### Finding a wanted band gap among crystals that contain gallium

Target: a band gap of 1.30 eV, within 0.10 eV, among 9 crystals that contain gallium. Candidates are computed in turn with LDA in CP2K. The geometries used here were relaxed with PBEsol beforehand. Each candidate's mean atomic mass is known beforehand and listed below.

\begin{tabular}{lrr}
\hline
candidate & structure & mean atomic mass (u) \\
\hline
AlGa3O6 & R32 & 33.21 \\
AlGa2As2P & P3m1 & 57.87 \\
GaInTeSe & Ima2 & 97.78 \\
Ga3AlN4 & Pm & 36.52 \\
Sc2GaN3 & C2/m & 33.61 \\
ScGa4BN6 & P3m1 & 34.89 \\
MnGa & P4/mmm & 62.33 \\
AlGaIn10N12 & I-42m & 58.87 \\
Ga3Bi2P & Imm2 & 109.68 \\
\hline
\end{tabular}

Since a higher mean atomic mass has mostly meant a smaller band gap for crystals that contain gallium in earlier results, the next candidate is picked by its mean atomic mass.

Starting with AlGaIn10N12, the calculated band gap is 0.00 eV. The result is too low. Next comes AlGa3O6, whose mean atomic mass is lower (33.21 u). It gives 3.22 eV. This is too high. The next candidate should have a higher mean atomic mass. AlGa2As2P, at 57.87 u, gives 0.79 eV. To go up, the next choice is Ga3AlN4, whose mean atomic mass of 36.52 u is lower. It gives 2.40 eV. Search closed without a match. The results so far and the search rule place the wanted crystal at a mean atomic mass between 36.52 u and 57.87 u, but none of the untried candidates falls in that range. The closest result was that of AlGa2As2P, at 0.79 eV.